# Which of the crystals that contain silicon has the wanted elastic constant C33?

We look for an elastic constant C33 of 211.7 GPa, to within 10.0 GPa, among 11 crystals that contain silicon, calculating the candidates one by one with PBEsol in VASP 6.6.1.

From earlier calculations, the volume per atom of each candidate is already known, and the table below lists these values.

| candidate | structure | volume per atom (Å³) |
|---|---|---|
| LaYSi | I4/mmm | 26.77 |
| TiSiCN | P4/mmm | 9.21 |
| Hf2SiGeO8 | I-4 | 9.90 |
| La2CdSiO6 | R-3 | 12.23 |
| LaTaSiGeO8 | I-4m2 | 12.24 |
| SiGe2C | P-4m2 | 16.28 |
| SiSnS4 | I-4 | 24.55 |
| SiO2 | P4_2/mnm | 7.87 |
| Zr2SiGeO8 | I-4m2 | 11.34 |
| Si7Ge | P-4m2 | 20.35 |
| Cd2SiGeO6 | R3 | 10.91 |

To choose the next candidate, we rely on a trend seen in earlier results for crystals that contain silicon: a larger volume per atom mostly comes with a lower elastic constant C33.

Our first choice is SiSnS4. Its elastic constant C33 is 35.1 GPa.

That is too low, so next comes a crystal with a smaller volume per atom: Si7Ge, whose volume per atom is 20.35 Å³. It gives 151.3 GPa.

From the last two results, a straight line reaches the target at a volume per atom of about 18.17 Å³. We take SiGe2C (16.28 Å³), the nearest remaining candidate, and get 205.5 GPa.

This is the crystal we were looking for, and the search ends here.